The task is to find, among 10 crystals of space group Cm, one whose minimum direct gap equals 0.427 eV within 0.040 eV. Calculations with r2SCAN+rVV10 in VASP are done one candidate at a time. Before these calculations, all structures were relaxed with PBE+D3(BJ). The mean atomic mass requires no new calculation. The table shows it for every candidate.

```
candidate,mean atomic mass (u)
In4Se3S,91.03
Mo3TeSe4S,84.82
Bi3SbTe5Se,146.57
Al2TeSe,65.13
Ga3In5Te3Se5,97.56
NbReSe2S2,83.53
ZrSnSe3S,79.82
ScAl2BN4,20.72
Hf2SeS3,88.69
Sn4SeS7,64.85
```

Among crystals of space group Cm, a higher mean atomic mass mostly goes with a smaller minimum direct gap. We use this to guide the search.

The first candidate is ZrSnSe3S. Its minimum direct gap comes out as 0.875 eV.

The value is too high. A higher mean atomic mass is called for, so Ga3In5Te3Se5 comes next (97.56 u). The result is 0.504 eV.

Too high. We move to a higher mean atomic mass and select Bi3SbTe5Se, with 146.57 u. There the value is 0.277 eV.

This search closes without a result after three runs. Its guiding rule and the values found so far point to a mean atomic mass above 97.56 u and below 146.57 u. No candidate left untried lies in that window. The best approach was 0.504 eV, for Ga3In5Te3Se5.